Looking through crystals of space group P3m1 that contain rhodium for the right maximum atomic spin moment

Among 13 crystals of space group P3m1 that contain rhodium, we looked for a crystal whose maximum atomic spin moment came to 2.83 μB, to within 0.05 μB, running PBEsol in VASP 6.6.1 for one candidate at a time. Earlier calculations had already given us the mean nearest-neighbour distance of all the candidates. They are listed here.

| candidate | mean nearest-neighbour distance (Å) |
|---|---|
| Fe3Ni2Rh | 2.42 |
| Co2PtRh | 2.53 |
| AlCoRh | 2.49 |
| CoNi2Cu2Rh | 2.47 |
| Co2NiRh | 2.45 |
| NiPt2Rh | 2.59 |
| NiPtRh2 | 2.59 |
| Co3RhRu2 | 2.50 |
| Co4NiRh | 2.45 |
| CoRh3Ru2 | 2.59 |
| Cu2PtRh | 2.59 |
| CoRhRu | 2.54 |
| Co2RhRu | 2.47 |

We relied on a trend from earlier results for crystals of space group P3m1 that contain rhodium: a larger mean nearest-neighbour distance mostly came with a smaller maximum atomic spin moment.

We started with CoRh3Ru2, which gave 1.43 μB. It was too low, so we went for a crystal with a smaller mean nearest-neighbour distance. That was Co2NiRh, at 2.45 Å, and it came out at 1.72 μB. Since the result was below the target, we moved to a smaller mean nearest-neighbour distance and took Fe3Ni2Rh (2.42 Å), which gave 2.80 μB. That matched 2.83 μB, which made this the crystal we had been after.